The question is which pressure gives WMo3Se2S6 (Cm) an effective hole mass of 0.603 mₑ, within a tolerance of 0.008 mₑ. Each step is a calculation with PBE+D3(BJ), carried out in VASP 6.6.1. Because runs can only be performed at 0, 1.5, 3 and 6 GPa, the question comes down to choosing among these settings.

The first run, at 0 GPa, gives 0.759 mₑ. The search began at the edge of the range, where the result turned out too high. That narrowed the options to settings on one side only, and the following run, with 1.5 GPa, gives 0.703 mₑ. A linear estimate from the last two runs points to roughly 4.2 GPa, so the next run uses the nearest available setting, 3 GPa, and yields 0.661 mₑ. Fitting a straight line to the last two points puts the target near 5.1 GPa. At 6 GPa, the nearest setting available, the result is 0.599 mₑ. The result sits close enough to the target to count as a hit, and the search finishes after four runs.